This section determines the share of As replaced by Sb at which the lattice parameter b of AlGaInAs3 (Pm) reaches 4.2320 Å, within 0.0200 Å, using PBEsol calculations in VASP. Calculations are available only at the settings 0, 33.3, 66.7, 83.3 and 100 %.

The opening run is made at 100 % and gives 4.4341 Å. The value from the first run, made at the end of the available range, is too high. The search accordingly moves to the settings that remain on one side, beginning with 66.7 %, which gives 4.3178 Å. Following a straight line through the two latest results leads to about 42 %. The nearest setting, 33.3 %, produces 4.2304 Å. With the result inside the tolerance, the search is complete after three runs.

The runs described above are listed below in the order in which they were performed.

| share replaced (%) | b (Å) |
|---|---|
| 100 | 4.4341 |
| 66.7 | 4.3178 |
| 33.3 | 4.2304 |